A crystal is sought among 8 crystals that contain gallium whose effective electron mass lies within 0.01 mₑ of 0.17 mₑ. The candidates are calculated in turn with PBE+D3(BJ), run in Quantum ESPRESSO 7.5. The crystal structures were relaxed beforehand with PBE. For each candidate, the table lists the band gap obtained in earlier calculations.

| candidate | structure | band gap (eV) |
|---|---|---|
| GaAlP2 | P3m1 | 1.58 |
| AlGaIn2O6 | Pm | 1.61 |
| GaIn3O6 | R3 | 1.16 |
| AlGaCu2S4 | I-4 | 1.01 |
| GaInP2 | P3m1 | 0.65 |
| GaPO4 | P3_121 | 4.45 |
| GaBP2 | R3m | 0.49 |
| Al2GaN3 | Immm | 2.47 |

Among crystals that contain gallium, earlier results show a common trend: the larger the band gap, the larger the effective electron mass, in most cases. This trend directs the search.

1. The search begins with GaInP2, and the result is 0.07 mₑ.
2. The value is too low. Moving to a larger band gap, we calculate GaAlP2, whose band gap is 1.58 eV, and obtain 0.36 mₑ.
3. Joining the last two results by a straight line gives a band gap of about 0.97 eV for the target. Among those left, AlGaCu2S4 is closest, at 1.01 eV, and it gives 0.17 mₑ.

The search ends here after three runs: this crystal meets the target.